Finding the biaxial strain in the (001) plane that gives ZrHfSn2S8 (Pm) the required band gap

To find the biaxial strain in the (001) plane that gives ZrHfSn2S8 (Pm) a band gap of 0.792 eV (within 0.006 eV), we ran a series of PBE+D3(BJ) calculations in VASP 6.6.1. For this question, the choice is limited to -2, -1, 0, +1 and +2 %, since those are the only settings at which runs are possible.

The first run, at 0 %, gives 0.849 eV. Since the value is too high and one run says nothing about direction, we add a run at -1 %, which yields 0.816 eV. Drawing a straight line through the last two results, the target falls at about -1.7 %. The nearest setting we can use is -2 %. It gives 0.796 eV. This falls inside the tolerance, so no further runs are needed. In total the search took three runs.